For Si2N2O (Cmc2_1), we look for the share of Si replaced by Ge at which the volume per atom comes to 12.6 Å³, within 0.1 Å³. Each run is a calculation with PBEsol in the unnamed code. Calculations are available only at the following settings: 0, 25, 50, 75 and 100 %.

The first run, at 100 %, gives 13.9 Å³. Since the first run already sat at one end of the range of settings and its value was too high, the remaining candidates all lie on one side of it. Of these, 75 % comes next, and it gives 13.3 Å³. Taking the last two runs and joining them with a straight line, we expect the target at roughly 46 %. The closest available setting, 50 %, gives 12.9 Å³. A straight line through the last two runs reaches the target at about 31 %. The nearest available setting is 25 %, which gives 12.4 Å³. No available setting meets the target. The neighbouring settings 25 % and 50 % give results on either side of 12.6 Å³, yet both fall outside the tolerance. The nearest is 25 %, with 12.4 Å³, and linear interpolation between the two places the target at about 35 %.